Here the candidates are 9 crystals of two elements, and the target is a minimum optical phonon frequency of 38 cm⁻¹ within 5 cm⁻¹. We compute it with r2SCAN in the unnamed plane-wave code for one crystal at a time. Before starting, it helps to collect what earlier calculations tell us about the volume per atom of each candidate:

```
candidate            volume per atom (Å³)
MgZn2 (cubic Laves)                 16.05
CdSe (P4_2/mnm)                     30.33
RhSn (NiAs type)                    19.03
SiSn2 (P3m1)                        29.84
BaF2 (Pnma)                         17.88
VB (Cmcm)                            8.97
RuMo (R-3m)                         14.58
CuMo (P4/mmm)                       13.57
Na2Zn (I4/mcm)                      26.13
```

Earlier results for crystals of two elements show that those with a larger volume per atom mostly have a lower minimum optical phonon frequency. We use this to decide which candidate to try next.

We start with RhSn and obtain 142 cm⁻¹. The value exceeds the target. Next is SiSn2, with a larger volume per atom, namely 29.84 Å³. The calculation gives 39 cm⁻¹. We have found the crystal we were looking for, after two runs.